### The pressure required for a chosen lattice parameter c in GaAlAs2 (P-4m2)

We wish to determine the pressure for which GaAlAs2 (P-4m2) has a lattice parameter c of 5.64 Å, allowing a tolerance of 0.01 Å. Each trial is a calculation with PBEsol, carried out in VASP 6.6.1. Calculations are available only at the following settings: 0, 1, 2 and 3 GPa.

Starting at 3 GPa, we obtain 5.59 Å.

We know from physics that pressure usually shortens the lattice parameters. With the present value too low, the appropriate next setting is 1 GPa, and the calculation there gives 5.64 Å. The result therefore meets the target within the tolerance. In total, two runs were needed.